Share of Zr replaced by V needed for a chosen lattice parameter a in ZrWSi (P-62m)

We look for the share of Zr replaced by V at which ZrWSi (P-62m) has a lattice parameter a of 6.8492 Å. A deviation of up to 0.0100 Å is accepted. Each run is a PET-OMat-S calculation with UPET. Runs can be done at 0, 33.3, 66.7 and 100 % and nowhere else. Any answer has to come from one of these settings.

Run 1 is at 0 % and gives 7.0433 Å. Run one sat at the edge of the available settings. The value it gave was too high. So the search can only move one way from here. Next up is 66.7 %, which gives 6.9208 Å.

The direction was right, but the step was too small. The next run is at 100 %, and it gives 6.8468 Å. This matches 6.8492 Å within the tolerance. No further runs are needed.